# Crystals that contain boron screened for a target band gap

Which of 12 crystals that contain boron has a band gap of 0.80 eV, within 0.20 eV? We calculate the band gap for one candidate at a time. Each run uses HSE06 in the unnamed code. The atomic positions and cells had already been relaxed with rVV10.

For all candidates, the mean atomic mass is known in advance. It is listed below.

| candidate | mean atomic mass (u) |
|---|---|
| B3AsN2 (P6_3/mmc) | 22.56 |
| InBN2 (C2/m) | 38.41 |
| AlGaBN3 (P-3m1) | 24.92 |
| AlB3P4 (Amm2) | 22.91 |
| B2SbN (P-6m2) | 39.35 |
| AlB3N4 (P-6m2) | 14.43 |
| BP (Fmm2) | 20.89 |
| B3SbN4 (Amm2) | 26.28 |
| BN (P-6m2) | 12.41 |
| InB3N4 (P-6m2) | 25.41 |
| BP (zinc blende) | 20.89 |
| GaBP2 (P-6m2) | 35.62 |

Earlier data on crystals that contain boron help here. In these, the band gap is mostly smaller where the mean atomic mass is higher. This tells us which candidate to try.

The first calculation is for BN. It gives 5.63 eV.

The last result is too high. We therefore try GaBP2, whose mean atomic mass of 35.62 u is higher. This gives 0.69 eV.

The value agrees with 0.80 eV within the tolerance. So this crystal is the one we wanted.